At which biaxial strain in the (0001) plane does the band gap of CaMg2As2 (P-3m1) reach 1.200 eV, within 0.010 eV? I answer this with PBE calculations in GPAW 26.7.0. Available settings: -0.8, 0, +0.8 and +1.6 %. Calculations at other settings are not possible.

At 0 %, the result is 1.273 eV. The value is above the target. To find the direction, I run a second point at −0.8 %, which gives 1.342 eV. A straight line through the last two runs reaches the target at about +0.85 %. The nearest available setting is +0.8 %, which gives 1.206 eV. This result lies within the tolerance of the target, and I stop after three runs.